Matching a set mean nearest-neighbour distance within crystals that contain vanadium

Target: a mean nearest-neighbour distance of 2.69 Å, give or take 0.02 Å. Candidates: 11 crystals that contain vanadium. Method: MACE-MPA-0 in MACE 0.3.16, one crystal per run.

For each candidate we already have the mean atomic mass:

| candidate | mean atomic mass (u) |
|---|---|
| VWSi2Ge2 (P4mm) | 72.7 |
| TaNbVC2 (R3m) | 69.8 |
| VMoN2 (P-3m1) | 43.7 |
| V2Ga2Fe3Co (R3m) | 58.5 |
| VMnBe (Ama2) | 38.3 |
| Ta2NbVC3 (R3m) | 77.4 |
| VNi2 (Immm) | 56.1 |
| VInCd2O6 (C2/m) | 48.7 |
| VRh3 (Cu3Au type) | 89.9 |
| Ti3V2Ge3 (P6_3/mcm) | 57.9 |
| HfV3O8 (P-4m2) | 38.3 |

The choice is guided by earlier results for crystals that contain vanadium, in which a higher mean atomic mass mostly meant a larger mean nearest-neighbour distance. The first crystal calculated is TaNbVC2. Result: 2.14 Å. Too low, so we go to a higher mean atomic mass: VRh3 (89.9 u), which gives 2.70 Å. That settles it. This crystal is the one looked for.